## Identification of a crystal with a specified band gap among crystals that contain yttrium

Which of 10 crystals that contain yttrium has a band gap of 2.62 eV, within 0.10 eV? Candidates were calculated one at a time using PBE in VASP.

Values of mean nearest-neighbour distance for all candidates, taken from previous calculations, were as follows.

| candidate | structure | mean nearest-neighbour distance (Å) |
|---|---|---|
| YNbO4 | I4_1md | 2.0143 |
| Y2TaNbO8 | P2 | 1.9850 |
| Y2Sc3N5 | R-3m | 2.3216 |
| LaYSc2O6 | Pm | 2.1290 |
| SrY2Si2 | P4mm | 2.8666 |
| Y2Sc3Al3N8 | Cm | 2.0786 |
| YMn6GeSn5 | P-6m2 | 2.7147 |
| YSc4Al2InN8 | Cm | 2.0243 |
| YTaO4 | Cmmm | 2.0387 |
| Y4Mg2Ni2CuAg | Amm2 | 2.7964 |

The candidates were ordered using a trend found in earlier results for crystals that contain yttrium: those with a larger mean nearest-neighbour distance mostly had a smaller band gap.

The initial candidate, Y2Sc3N5, yielded a band gap of 0.00 eV. With the result too low, the search moved to a smaller mean nearest-neighbour distance: YNbO4 (2.0143 Å), which gave 2.80 eV. Drawing a straight line through the last two points gave a mean nearest-neighbour distance of about 2.0341 Å. YTaO4, with 2.0387 Å, was nearest among those left and yielded 2.66 eV. This crystal satisfied the criterion, and the search was closed.